Calculations with r2SCAN in GPAW are used to find a pressure for ScGaN2 (P4/mmm). At that setting, the lattice parameter a should equal 3.060 Å within 0.005 Å. Only the settings 0, 3, 6 and 12 GPa can be computed. Values between them are not available.

The first run, at 0 GPa, gives 3.096 Å. The current value is too high. We recall that pressure usually shortens the lattice parameters. This points to 3 GPa as the next setting, and the calculation gives 3.083 Å. Drawing a straight line through the last two points, we expect the target near 8.3 GPa. The run at 6 GPa, the nearest setting, gives 3.070 Å. This moved toward the target but stopped short. A run further along, at 12 GPa, gives 3.047 Å. The settings 6 GPa and 12 GPa are neighbours, and the target of 3.060 Å lies between their results. Neither result is within the tolerance. The closest is 6 GPa, with 3.070 Å. A straight line between the two results reaches the target at about 8.6 GPa.